Question for this entry: at which biaxial strain in the (001) plane does the strain normal to the plane of Ta2O5 (Pmmn) come to -0.421 % (within 0.060 %)? I answer it with SevenNet-0 runs in SevenNet. The settings open to me are -2.4, -1.2, +1.2 and +2.4 %, and nothing else.

At -1.2 % the result is 0.909 %.

So far the result is too high. I know that a crystal that is stretched in a plane usually gets thinner across it, so the next setting to try was +1.2 %. It gave -0.288 %.

Still short of the target after a step the right way. I tried +2.4 %, further on: -0.430 %.

Good enough: the result is within tolerance, and I made three runs in total.

Between the runs, an interpolation puts exactly -0.421 % at about +2.32 %.